### Finding the biaxial strain in the (001) plane that gives SiO2 (C2) a target in-plane stress

Which biaxial strain in the (001) plane brings the in-plane stress of SiO2 (C2) to -0.97 GPa, within 0.20 GPa? Calculations with CHGNet 0.3.0+D3(BJ) in the chgnet package can answer this. No settings other than -2, -1, +1 and +2 % can be used for the runs.

At +2 %, the calculation gives 2.01 GPa. Because more stretching needs more tensile stress, and the current value is too high, the appropriate next step is -1 %. The run there gives -0.99 GPa. This lies within the tolerance, so the search ends here.